# Selecting one of the crystals that contain indium by effective electron mass

Among 14 crystals that contain indium, I searched for one with an effective electron mass within 0.040 mₑ of 0.250 mₑ, calculating the candidates one at a time with PBEsol in the unnamed plane-wave code.

For each candidate, the band gap is already known from earlier calculations. I collect these values in the following table.

```
candidate	band gap (eV)
AlGa2In2P5 (I-4m2)	1.32
InAg2BS4 (I-4)	0.96
In2CdSiO6 (R-3)	1.19
Sc2Zn2GaInO8 (Cm)	1.76
AlGa2In2P5 (R3m)	0.87
LiInSeS (I2_12_12_1)	1.87
In2Ag3BiO6 (C2/m)	1.83
Sc2AlGa4InO12 (P1)	2.66
Y3ScGa4In4N12 (P3m1)	1.24
YIn4N5 (C2/m)	0.44
AlGaInAs3 (Cc)	0.58
InBiC3N6 (R3c)	2.60
Ga4In2As3P3 (P1)	0.58
Ga2InN3 (Cmc2_1)	1.00
```

Among crystals that contain indium, earlier results show that those with a larger band gap mostly have a larger effective electron mass. I used this to guide the choice. A first run for In2Ag3BiO6 gives 0.979 mₑ. Too high, so I looked for a smaller band gap and took YIn4N5 (0.44 eV). The result is 0.094 mₑ. That is too low, so I turned next to a crystal with a larger band gap: AlGa2In2P5 (R3m), whose band gap is 0.87 eV. It gives 0.101 mₑ. Too low, so I looked for a larger band gap and took Y3ScGa4In4N12 (1.24 eV). The result is 0.170 mₑ. The linear estimate from the last two results is a band gap of about 1.67 eV. Among the remaining crystals, Sc2Zn2GaInO8 with 1.76 eV is nearest, and its result is 0.257 mₑ. This meets the target: Sc2Zn2GaInO8 gives 0.257 mₑ, after five runs in all.